A prescribed formation energy for FePtAs (P-62m) and the share of As replaced by Sb required to reach it

The aim is to find the share of As replaced by Sb that brings the formation energy of FePtAs (P-62m) to 0.0607 eV/atom, within 0.0090 eV/atom. This is done by a sequence of calculations with PBE in GPAW 26.7.0. The settings open to calculation are restricted to 0, 33.3, 66.7 and 100 %.

The search is begun at 66.7 %, where 0.0998 eV/atom is obtained. This exceeds the target, but one run alone does not reveal how the value responds to the setting. A second run at 0 % gives 0.0327 eV/atom. From a straight line through the two most recent results, the target is expected at about 28 %. At 33.3 %, the closest setting available, 0.0766 eV/atom is obtained. The target of 0.0607 eV/atom lies between the results for the neighbouring settings 0 % and 33.3 %, but neither result falls within the tolerance. The closest is obtained at 33.3 %, with 0.0766 eV/atom. A linear interpolation between the two results reaches the target at about 21 %.